Ba2ZrTiO6 (P4/mmm): finding the pressure that gives the wanted band gap

We want the band gap of Ba2ZrTiO6 (P4/mmm) to be 1.810 eV, give or take 0.006 eV. The setting we change is the pressure. Each run is a PBE calculation in CP2K. Keep the available settings in mind. They are 0, 2.5, 5 and 10 GPa, and nothing in between.

The first try is at 0 GPa, and it gives 1.738 eV. The first run sat at one end of the settings, and the value was too low. There is nowhere to go but the other way. So the next run uses 5 GPa, which gives 1.806 eV. That falls within the tolerance. We are done after two runs.